Our goal here is a mean nearest-neighbour distance of 2.485 Å for ZnSe (wurtzite), within 0.001 Å. We vary the strain along [0001] under uniaxial stress and calculate each setting with MACE-MPA-0 in MACE 0.3.16. The settings we can actually compute are -0.8, 0, +0.8 and +1.6 %, and that is the full list.

We begin with 0 %, which gives 2.490 Å. Right now we are too high. Here the physics helps: stretching a crystal usually moves its atoms apart. That points us to -0.8 %, which gives 2.485 Å. Close enough: the result sits within the tolerance, so the search ends here.